Among 12 crystals that contain oxygen, I search for a band gap of 1.498 eV within 0.100 eV, using PBEsol in VASP for one candidate after another.

I list below the formation energy of each candidate, as known from earlier calculations.

```
candidate,structure,formation energy (eV/atom)
SrZr2PbO6,Fm-3m,-2.9440
Li3TaO4,I4/mmm,-2.5258
CsKPO3F,Pnma,-2.4738
GeSnCO,R3m,-0.0090
Hf2ZnHgO6,R32,-2.4847
Ti2VWO8,Pmmm,-2.6593
CaZrCo2O6,R32,-2.1364
Ca3BPO3,P6_3/mmc,-2.4352
ZrHfTiGeO8,I-4,-3.0565
NbVIr2O8,Pmmm,-1.7165
MgZr2PbO6,Pmm2,-2.6957
Li2WGeO6,P4/m,-2.0018
```

In earlier results for crystals that contain oxygen, the band gap mostly falls as the formation energy rises, so a higher formation energy points to a smaller band gap. I picked candidates on that basis.

1. The first candidate is SrZr2PbO6, with a band gap of 2.942 eV.
2. Too high, so next comes CaZrCo2O6 with a higher formation energy of -2.1364 eV/atom, giving 0.257 eV.
3. A linear estimate from the last two results points to a formation energy near -2.5097 eV/atom. The closest remaining candidate is Li3TaO4, at -2.5258 eV/atom, which gives 1.506 eV.

It matches the target of 1.498 eV, so the search ends with this crystal.